Tuning the mean nearest-neighbour distance of MgZn4O5 (I-4m2) by pressure

The question is which pressure brings the mean nearest-neighbour distance of MgZn4O5 (I-4m2) to 1.961 Å, within 0.002 Å. It is answered with PET-OMat-S+D3(BJ) in UPET 0.3.1. Values are available at 0, 2.5, 5 and 7.5 GPa. Other settings have no entries.

At 7.5 GPa, the first run gives 1.951 Å. Because pressure usually brings the atoms closer together, a value that is too low calls for a move to 2.5 GPa. The run with 2.5 GPa gives 1.972 Å. The last two runs give a linear estimate of about 5.1 GPa. The next run is at 5 GPa, the nearest available setting. It gives 1.961 Å. This matches the target of 1.961 Å within the tolerance. The search stops after three runs.